At what biaxial strain in the (0001) plane does TiFeO3 (R3c) get a mean nearest-neighbour distance of 1.9199 Å, within 0.0006 Å? Calculations with MACE-MPA-0 in MACE answer that. The available runs are at -1, -0.5, 0, +0.5 and +1 %, and computing at any other setting was not possible.

A first run at -0.5 % yields 1.9166 Å.

So far the result is too low, and stretching a crystal usually moves its atoms apart. That points to +0.5 %, and running it gave 1.9224 Å.

Drawing a straight line through the last two points puts the target near +0.07 %. At 0 %, the closest setting available, the result is 1.9196 Å.

That matches 1.9199 Å within tolerance, so the search is done.